Among 10 crystals that contain scandium, which one comes to a shear modulus of 78.65 GPa, within 5.00 GPa? To find out, PET-OMat-S calculations are run in UPET 0.3.1, one crystal at a time.

The table below collects the formation energy for every candidate, as found in earlier calculations.

```
candidate     structure  formation energy (eV/atom)
ScZnNi             Cmcm                       −0.48
GdScSi2            Amm2                       −0.77
ScInC3N6             Cm                       −0.33
ScTaC2             R-3m                       −0.74
Sc6AlGaC2        P4/mmm                       −0.65
Sc2Ga3InN6           Pm                       −0.58
ScNbSi4          I4/mmm                       −0.19
ScVC2              R-3m                       −0.48
Sc2AlGaN4           P-1                       −1.23
NaSc3HgSb3As        R3m                       −0.35
```

Among crystals that contain scandium, a higher formation energy has mostly gone with a lower shear modulus in earlier results. The search uses this to pick candidates. First calculated: ScInC3N6, giving 36.58 GPa. The value falls short, so the next choice is Sc2Ga3InN6, with a lower formation energy of −0.58 eV/atom. It comes out at 79.72 GPa. Since this lies within the tolerance, the search ends with this crystal.